Among 10 crystals that contain sulfur, a crystal with a density of 4.871 g/cm³ is sought, within a tolerance of 0.200 g/cm³. Each candidate is calculated in turn, with PBEsol in the unnamed plane-wave code. The mean atomic mass of each candidate, known beforehand, is given in the table below.

```
candidate         mean atomic mass (u)
CdS (R3m)                         72.2
La3Sb2S (P-3m1)                  115.4
Mg3HgTeS3 (Cm)                    62.2
MgZnS2 (Pmc2_1)                   38.5
PbSeS (P4/mbm)                   106.1
Cu2PbS2 (I4/mmm)                  79.7
HfSF2 (P4/mmm)                    62.1
Pb6TeSe3S2 (P2)                  139.3
Ti3SeS2 (Cm)                      47.8
Pt2TeSeS2 (P2_1)                 110.1
```

Previous results for crystals that contain sulfur point to a common tendency, namely that a higher mean atomic mass mostly accompanies a higher density. This informs the choice.

For PbSeS, the first candidate, the calculation gave 7.176 g/cm³.

The value lies above the target. The next calculation was for Mg3HgTeS3, which has a lower mean atomic mass (62.2 u), and the result was 4.065 g/cm³.

Drawing a straight line through the previous two results pointed to a mean atomic mass of about 73.6 u. Among those left, CdS (72.2 u) was closest. Its result was 4.856 g/cm³.

The result matches the target of 4.871 g/cm³, so this is the crystal that was looked for. The search took three runs.